**Searching among crystals of three elements for a target density**

Which of these 9 crystals of three elements has a density of 5.5 g/cm³, within 0.2 g/cm³? To answer that, the candidates were calculated one at a time with PBE in VASP 6.6.1. What we did know from the start is the mean atomic mass of each crystal:

```
candidate,structure,mean atomic mass (u)
Zr3W4Se,P4/mmm,136.0
Li4TmGe,F-43m,44.9
Al2B3N5,I4/mmm,15.6
ScSi4O,F-43m,28.9
Mg2CdSe3,I4/mmm,66.3
Be3Te2Se,Imm2,60.2
TaPtS4,F-43m,84.0
Y3NbN4,P6mm,52.0
Sc2AlN2,P6mm,29.0
```

Earlier results for crystals of three elements show that those with a higher mean atomic mass mostly have a higher density. That gives a sensible way to choose which candidate to try. The search begins with TaPtS4. Its density is 8.8 g/cm³. The result is above the target. I therefore moved to a crystal with a lower mean atomic mass, namely Li4TmGe (44.9 u), which gives 4.1 g/cm³. From a linear estimate based on the last two results, a mean atomic mass of about 56.5 u is needed. Among the remaining crystals Be3Te2Se, at 60.2 u, is nearest to that. It gives 4.8 g/cm³. Drawing a straight line through the last two points, the target should lie near a mean atomic mass of 75.5 u. The closest remaining candidate is Mg2CdSe3 at 66.3 u, which gives 5.0 g/cm³. So the search ends here with no hit. It is worth seeing how that conclusion is reached. The results and the guiding rule together say the wanted crystal should have a mean atomic mass between 66.3 u and 84.0 u, and when I checked the candidates we had not run yet, none of them fell between those values. The closest result was Mg2CdSe3's, at 5.0 g/cm³.